Screening crystals with the hcp structure for a given elastic constant C44

Which of 8 crystals with the hcp structure has an elastic constant C44 of 203 GPa, within 5 GPa? We answer this by calculating the elastic constant C44 of one candidate after another with EAM in LAMMPS. The following table lists the mean nearest-neighbour distance of the candidates, taken from earlier calculations.

\begin{tabular}{lr}
\hline
candidate & mean nearest-neighbour distance (Å) \\
\hline
Ni & 2.4688 \\
Pt & 2.7690 \\
Cu & 2.5509 \\
Re & 2.7395 \\
Ru & 2.6522 \\
Ag & 2.8758 \\
Zr & 3.1879 \\
Au & 2.8760 \\
\hline
\end{tabular}

Among crystals with the hcp structure, a larger mean nearest-neighbour distance mostly goes with a lower elastic constant C44, according to earlier results. The search uses this trend.

As the first candidate, Zr has an elastic constant C44 of 31 GPa. This is below the target, so a crystal with a smaller mean nearest-neighbour distance is next: Ru, with 2.6522 Å. It gives 200 GPa. The search is thus complete after two runs, with this crystal as the result.